Searching single layers for a target electron affinity

Which of 11 single layers has an electron affinity of 4.38 eV, to within 0.09 eV? Calculations with PBEsol in VASP 6.6.1, one candidate at a time, answer this. From previous calculations, the band gap of each candidate is as follows.

| candidate | band gap (eV) |
|---|---|
| ZrSn3S8 | 0.67 |
| P2Se3 | 1.78 |
| Cr2BrClO2 | 0.55 |
| Hf3SnSe2S6 | 0.00 |
| YTe2I2 | 1.02 |
| B2SbN | 0.16 |
| MnCdCl4 | 1.87 |
| Pb4Te3Se | 0.93 |
| Pb4Se3S | 1.19 |
| BePTe3 | 0.34 |
| CdNi2Cl6 | 1.13 |

Earlier results for single layers show that those with a larger band gap mostly have a smaller electron affinity, which guides the choice.

A first calculation, for CdNi2Cl6, yields an electron affinity of 5.46 eV. The result is too high. Choosing a larger band gap, we take MnCdCl4, whose band gap is 1.87 eV, and get 4.40 eV. This is the crystal in question, found after two runs.